Selection from crystals that contain silicon by maximum zone-centre phonon frequency without LO shift

A crystal with a maximum zone-centre phonon frequency without LO shift of 542.0 cm⁻¹, within 10.0 cm⁻¹, was sought among 9 crystals that contain silicon. The maximum zone-centre phonon frequency without LO shift was calculated for one candidate after another with r2SCAN in the unnamed code. From earlier calculations, the following values of mean nearest-neighbour distance are available for the candidates:

```json
[
  {"candidate": "La2ZnSiO6", "structure": "R-3", "mean nearest-neighbour distance (Å)": 1.96},
  {"candidate": "ZnCu2SiSe2S2", "structure": "C2", "mean nearest-neighbour distance (Å)": 2.25},
  {"candidate": "SiGeSn2O8", "structure": "Cmm2", "mean nearest-neighbour distance (Å)": 1.87},
  {"candidate": "BeCdSi2As4", "structure": "I-4", "mean nearest-neighbour distance (Å)": 2.36},
  {"candidate": "Mg2SiGeO6", "structure": "C2/m", "mean nearest-neighbour distance (Å)": 1.87},
  {"candidate": "SiGeO4", "structure": "P2_1/c", "mean nearest-neighbour distance (Å)": 1.78},
  {"candidate": "WSi3C4", "structure": "P3m1", "mean nearest-neighbour distance (Å)": 1.90},
  {"candidate": "Si2GeN4", "structure": "P1", "mean nearest-neighbour distance (Å)": 1.74},
  {"candidate": "Si3P4", "structure": "P6_3/m", "mean nearest-neighbour distance (Å)": 2.23}
]
```

For crystals that contain silicon, a larger mean nearest-neighbour distance has been found in earlier results to go mostly with a lower maximum zone-centre phonon frequency without LO shift. The choice was guided by this.

A value of 843.2 cm⁻¹ was obtained for WSi3C4, the first candidate. Too high a result was obtained, and the next candidate, BeCdSi2As4, was picked for its larger mean nearest-neighbour distance of 2.36 Å. Its result is 471.6 cm⁻¹. By a linear estimate through the last two results, the target lies at a mean nearest-neighbour distance of about 2.27 Å. Among the remaining candidates, ZnCu2SiSe2S2 is closest, at 2.25 Å, and gave 478.6 cm⁻¹. Too low, so the search moved to a smaller mean nearest-neighbour distance, choosing Si3P4 at 2.23 Å. It gave 557.9 cm⁻¹. No crystal meeting the criteria was identified in four runs. A mean nearest-neighbour distance in the range 2.23 Å to 2.25 Å is indicated by the results and by the rule used for the search, but no candidate that has not yet been tried lies in that range. The best result, 557.9 cm⁻¹, was obtained for Si3P4.